Task: find, among 8 films that contain bismuth, a crystal whose ionisation energy is 7.7 eV (tolerance 0.1 eV). Method: r2SCAN, program: unnamed code, one candidate per run.

From earlier calculations, the mean nearest-neighbour distance of every candidate is known. The values are:

| candidate | crystal structure | film | mean nearest-neighbour distance (Å) |
|---|---|---|---|
| Bi2SO2(001) | Pnnm | 7.6 Å | 2.2690 |
| SrBiIO2(100) | Cmcm | 11.7 Å | 2.4489 |
| Ge2BiSbTe5(010) | Cm | 12.1 Å | 2.7891 |
| GaBiO3(001) | Pcca | 14.9 Å | 1.8987 |
| Li2NbBiO6(11-20) | R-3 | 7.9 Å | 1.9328 |
| BiVO4(100) | I4_1/amd | 11.0 Å | 1.8058 |
| Bi2SeO6(110) | Ccce | 10.7 Å | 1.8869 |
| CdSiBi2(110) | I-42d | 6.9 Å | 2.7113 |

The choice is guided by earlier results for films that contain bismuth: in these, a larger mean nearest-neighbour distance mostly comes with a lower ionisation energy. First candidate: Ge2BiSbTe5(010), with 4.7 eV. To raise the result, Bi2SeO6(110) is taken next, with a smaller mean nearest-neighbour distance of 1.8869 Å. It gives 6.9 eV. Too low, so a smaller mean nearest-neighbour distance is chosen: BiVO4(100), at 1.8058 Å. Result: 7.7 eV. The result is within the tolerance, so this is the crystal that was looked for.